To locate the pressure at which HfV4C3 (P6_3/mmc) attains a lattice parameter a of 2.9582 Å within 0.0020 Å, we performed PET-MAD-S 1.6 calculations in UPET at several settings. Only the settings 0, 2.5, 5 and 7.5 GPa are admissible in the runs, which means that the search proceeds over these values alone.

We begin at 2.5 GPa, where the calculation yields 2.9458 Å.

As the current result is too low and pressure usually shortens the lattice parameters, the search continues on the side this indicates, with 0 GPa. That run gives 2.9581 Å.

Since this falls inside the tolerance, the search ends, after two runs in total.